## Crystals of space group Fmm2: selection by density

Using PBEsol in VASP 6.6.1, the density is calculated for candidates from a set of 11 crystals of space group Fmm2, one after another, until one reaches 6.0 g/cm³ within 0.1 g/cm³.

The mean atomic mass of each candidate is already known and is listed in the table below.

| candidate | mean atomic mass (u) |
|---|---|
| Ag2HgSnTe4 | 130.68 |
| Ga2In2AsP3 | 67.12 |
| TaWMo | 153.58 |
| Al2Ga2SbAs3 | 67.49 |
| Si3GeO8 | 23.74 |
| CdCu2GeTe4 | 102.82 |
| K2HgSnTe2S2 | 89.60 |
| CdCu2SnTe2S2 | 84.69 |
| Sc4AlGaIn2N8 | 38.64 |
| Al2In2SbAs3 | 78.77 |
| Al3InSb2P2 | 62.65 |

In earlier results for crystals of space group Fmm2, those with a higher mean atomic mass mostly had a higher density. The search relies on this trend when choosing candidates. The calculation for Al2Ga2SbAs3, the first candidate, gives 4.6 g/cm³. Since the result is below the target, a crystal with a higher mean atomic mass is chosen next. This is Al2In2SbAs3, whose mean atomic mass is 78.77 u, and its result is 4.9 g/cm³. The last two results, joined by a straight line, indicate a mean atomic mass of about 120.13 u. The next candidate is therefore Ag2HgSnTe4, whose mean atomic mass of 130.68 u is closest, and the calculation gives 6.6 g/cm³. Drawing a straight line through the two most recent results points to a mean atomic mass near 112.36 u. Among the crystals left, CdCu2GeTe4, at 102.82 u, is nearest, and its result is 6.1 g/cm³. This crystal meets the target of 6.0 g/cm³ within the tolerance, and the search ends after four runs.